# Finding the biaxial strain in the (110) plane at which MnAl2Co (P4/mmm) has the desired strain normal to the plane

The aim is to find the biaxial strain in the (110) plane at which the strain normal to the plane of MnAl2Co (P4/mmm) comes to -2.251 %, within 0.200 %. Calculations with PBEsol in the unnamed code are used for this. The available settings are limited to -2.4, -1.2, +1.2 and +2.4 %, and no runs can be made at other values.

Starting at +1.2 %, the result is -1.107 %. The value obtained is too high. Physically, a crystal that is stretched in a plane usually gets thinner across it. The search accordingly proceeds to +2.4 %, with a result of -2.240 %. The target is -2.251 %, and this result falls within the tolerance. The search ends after two runs.